At which pressure does the lattice parameter c of WSnO5 (I4mm) reach 9.1383 Å, within 0.0200 Å? Calculations with PET-OMAD-S in UPET answer this question. Calculations can only be run at 0, 1.5, 3 and 6 GPa.

At 0 GPa, the first run gives 9.2323 Å.
So far the value is too high. Since pressure usually shortens the lattice parameters, the next setting lies on the side that corrects this, and 1.5 GPa gives 9.1267 Å.
This lies within the tolerance, and the search ends here.